**Screening crystals of space group Cm by minimum direct gap**

Among 16 crystals of space group Cm, which one reaches a minimum direct gap of 5.3 eV within 0.2 eV? The minimum direct gap is calculated for a single candidate at a time, using HSE06@PBE in GPAW. The calculations start from structures that had already been relaxed with PBE. The mean atomic mass needs no new calculation. The values for all candidates are these:

```
candidate	mean atomic mass (u)
Si7Ge8Sn	56
Ge2BiSbTeSe4	102
Ag4GeCS6	59
Al4In3As2P5	54
TaNbO5	51
K4P3Cl3	36
Mg2Hg3Te4S	119
Zr2HfGeO8	47
Al2In3BN6	41
Si9Ge	33
AlB4SbAs4	49
Zn5Te3Se2	87
Ga3In2As2P3	68
Cd3Pb2TeSe4	120
Al2SiGeO7	24
Zn3Cd5S8	63
```

Within crystals of space group Cm, earlier results show the mean atomic masses and minimum direct gaps mostly moving in opposite directions, with a higher mean atomic mass usually meaning a smaller minimum direct gap. This is what guides our choice. Our first choice is Ge2BiSbTeSe4. Its minimum direct gap is 0.4 eV. Since this falls short, the next candidate should have a lower mean atomic mass. We take Al2SiGeO7, with 24 u, and get 5.3 eV. With this result inside the tolerance, the search has found its crystal after two runs.